Looking among crystals of space group I4/mcm for a given elastic constant C11

I look among 8 crystals of space group I4/mcm for one with an elastic constant C11 of 204 GPa, to within 10 GPa. Each candidate is calculated in turn with r2SCAN in VASP 6.6.1.

Earlier calculations give the following mean nearest-neighbour distance for the candidates:

| candidate | mean nearest-neighbour distance (Å) |
|---|---|
| Hf2Co | 2.6696 |
| RuGe2 | 2.5476 |
| InTlSe2 | 2.8308 |
| InTlTe2 | 3.0348 |
| RuSn2 | 2.7877 |
| Ta2Co | 2.5600 |
| InTlS2 | 2.7113 |
| Al2Cu | 2.5040 |

My choice follows earlier results for crystals of space group I4/mcm, in which a larger mean nearest-neighbour distance mostly came with a lower elastic constant C11.

1. I start with InTlSe2: 43 GPa.
2. Too low, so next a crystal with a smaller mean nearest-neighbour distance: Ta2Co, at 2.5600 Å. It gives 359 GPa.
3. Taking the last two results as a straight line, the target lies at a mean nearest-neighbour distance near 2.6928 Å, so I calculate InTlS2 (2.7113 Å) next: 50 GPa.
4. Linear estimate: a mean nearest-neighbour distance of about 2.6359 Å. Among the remaining crystals Hf2Co comes closest at 2.6696 Å. It gives 200 GPa.

It matches 204 GPa within the tolerance, so this is the crystal I wanted.